### Finding the biaxial strain in the (110) plane that gives Sn5Te3SeS (I4mm) a chosen mean nearest-neighbour distance

Problem: find the biaxial strain in the (110) plane for which the calculated mean nearest-neighbour distance of Sn5Te3SeS (I4mm) lies within 0.0010 Å of 2.9288 Å. Method: PBE, in VASP. Only the following settings are available for runs: 0, +1, +2 and +3 %.

Starting at +3 %, we find 2.9100 Å.

An initial calculation at the limit of the range gave a value below the target. Only settings in one direction are therefore left, and +2 % follows with 2.9191 Å.

A straight line through the last two runs reaches the target at about +0.9 %. The nearest available setting is +1 %, which gives 2.9293 Å.

Since this is within the tolerance, the search is finished after three runs.